At which strain along [1-100] under uniaxial stress does the mean nearest-neighbour distance of MoP (P6_3/mmc) reach 2.4231 Å, within 0.0007 Å? We answer this with PET-OMAD-S calculations in UPET. Only the settings -3, -1.5, 0, +1.5 and +3 % are available for runs.

The search begins at 0 %, with a result of 2.4371 Å. The value so far is too high. Since stretching a crystal usually moves its atoms apart, the next run uses −3 %. It gives 2.4234 Å. The result lies within the tolerance, and the target of 2.4231 Å is met after two runs.